For Sn (I4_1/amd), the strain along [001] under uniaxial stress required to bring the Fermi velocity to 12.93 ×10⁵ m/s, within 0.04 ×10⁵ m/s, was established by a series of r2SCAN calculations with VASP. Only the settings -1.2, 0, +1.2 and +2.4 % could be sampled in the calculations.

At 0 %, a value of 13.25 ×10⁵ m/s was obtained.

The value was too high. To establish the direction of the change, a further run was carried out at -1.2 %, which gave 13.42 ×10⁵ m/s.

Linear estimation from the last two runs gives approximately +2.3 %. The calculation was therefore performed at +2.4 %, the nearest setting available, and gave 12.86 ×10⁵ m/s.

The runs at 0 % and +2.4 % lie on either side of the target. An intermediate setting, +1.2 %, was therefore used, and 13.06 ×10⁵ m/s was obtained.

The search ends without a suitable setting. The target of 12.93 ×10⁵ m/s lies between the results for the neighbouring settings +1.2 % and +2.4 %, but neither of them is within the tolerance. The closest result, 12.86 ×10⁵ m/s, is obtained with +2.4 %. Linear interpolation between the two results places the target at approximately +2.0 %.